Here we search for the biaxial strain in the (110) plane that brings the density of PbO2 (rutile) to 9.525 g/cm³, to within 0.010 g/cm³. Each trial is a calculation with SCAN+rVV10 in VASP. Only -0.5, 0, +0.5 and +1 % are available as settings for the runs, and any answer must be chosen from among them.

A first run at 0 % gives us 9.457 g/cm³.

Because the current value is too low, we need to push it the other way. Here a basic physical fact helps: stretching a crystal usually lowers its density. Following it, we choose −0.5 % and obtain 9.532 g/cm³.

The result lies within the tolerance, which means the search is finished. Reaching 9.525 g/cm³ took two runs.